We search for the biaxial strain in the (0001) plane at which the mean nearest-neighbour distance of GaP (R-3m) reaches 2.293 Å within 0.002 Å, using MACE-MPA-0 calculations in MACE 0.3.16. The available settings are limited to -1.5, -0.75, 0, +0.75 and +1.5 %.

We start at 0 % and obtain 2.302 Å. So far the result is too high. From physics, stretching a crystal usually moves its atoms apart. This points to -0.75 %, and the run gives 2.294 Å. The result meets the target of 2.293 Å within the tolerance, so the search stops after two runs.